Searching films that contain copper for a target surface energy

Among 16 films that contain copper, the aim is to find a crystal with a surface energy of 0.592 J/m², within 0.040 J/m². The calculations use MACE-MPA-0+D3(BJ) in MACE 0.3.16 and treat one candidate at a time. Earlier calculations give the following mean nearest-neighbour distance for each of the candidates.

| candidate | crystal structure | film | mean nearest-neighbour distance (Å) |
|---|---|---|---|
| InCuSeS(010) | Cc | 4.1 Å | 2.343 |
| Cu2O(111) | Pn-3m | 7.3 Å | 1.851 |
| AlInCu2O4(010) | C2/m | 7.6 Å | 1.883 |
| Cu2GeS3(010) | Cc | 5.7 Å | 2.228 |
| ScInCu2O4(010) | C2/m | 6.5 Å | 1.897 |
| InCu3O2(100) | P2 | 4.5 Å | 1.916 |
| Cu2GeSe3(010) | Cc | 6.0 Å | 2.381 |
| LaCuSO(100) | P4/nmm | 4.0 Å | 2.268 |
| LaCuO2(10-10) | R-3m | 6.7 Å | 1.899 |
| ScAlCu2O4(010) | C2/m | 6.1 Å | 1.852 |
| AlIn2Cu3O6(100) | C2/m | 10.1 Å | 1.903 |
| InCuO2(11-20) | P6_3/mmc | 5.0 Å | 1.901 |
| CsCuO(100) | Cmcm | 8.9 Å | 2.223 |
| CuInS2(110) | I-42d | 3.9 Å | 2.299 |
| CuBiSeO(100) | P4/nmm | 4.0 Å | 2.263 |
| RbKCu2O4(010) | Amm2 | 9.4 Å | 2.048 |

Since earlier results for films that contain copper show that those with a larger mean nearest-neighbour distance mostly have a lower surface energy, the mean nearest-neighbour distance of each candidate offered a guide to where its surface energy would lie.

The search starts with CuBiSeO(100), which gives a surface energy of 0.663 J/m².

The result is too high. Turning to a larger mean nearest-neighbour distance, the next candidate is CuInS2(110) (2.299 Å), which gives 0.590 J/m².

The crystal therefore meets the condition, and no further candidates need to be checked.